### A survey of crystals of the Cu3Au type for a prescribed Young's modulus

Which of 12 crystals of the Cu3Au type has a Young's modulus of 113.17 GPa, to within 9.00 GPa? To answer this, the Young's modulus is calculated with LDA in VASP 6.6.1 for one candidate at a time.

For each candidate, the mean nearest-neighbour distance has been determined in earlier calculations. These values are collected below.

| candidate | mean nearest-neighbour distance (Å) |
|---|---|
| Ag3Hg | 2.89 |
| Ag3Sn | 2.92 |
| Ag3Au | 2.84 |
| LaSc3 | 3.28 |
| FeNi3 | 2.44 |
| Ni3Si | 2.43 |
| LiFe3 | 2.43 |
| Ni3Pd | 2.51 |
| Fe3Au | 2.59 |
| Fe3Ag | 2.57 |
| Al3Cu | 2.73 |
| YSn3 | 3.25 |

Earlier results for crystals of the Cu3Au type show that those with a larger mean nearest-neighbour distance mostly have a lower Young's modulus, and this guides the choice of candidates. The first calculation, for Ag3Hg, gives a Young's modulus of 84.67 GPa. The result lies below the target. A candidate with a smaller mean nearest-neighbour distance is therefore selected, namely Al3Cu, at 2.73 Å, and its calculation yields 106.47 GPa. This identifies the crystal sought, and the search concludes after two runs.